We run SIESTA with LDA on NaInO2 (R-3m) and change the biaxial strain in the (0001) plane until the band gap lands on 2.054 eV, within 0.020 eV. The settings we can actually compute are 0, +1.2, +2.4 and +3.6 %, and that is the full list.

We begin with 0 %, which gives 2.110 eV.

Starting at an end of the range, we get a value that is too high. That leaves one direction to search in. +1.2 % comes next and gives 2.042 eV.

That falls inside the tolerance around the target, and we are done after two runs.

If we interpolate between the runs, we hit exactly 2.054 eV at about +0.99 %.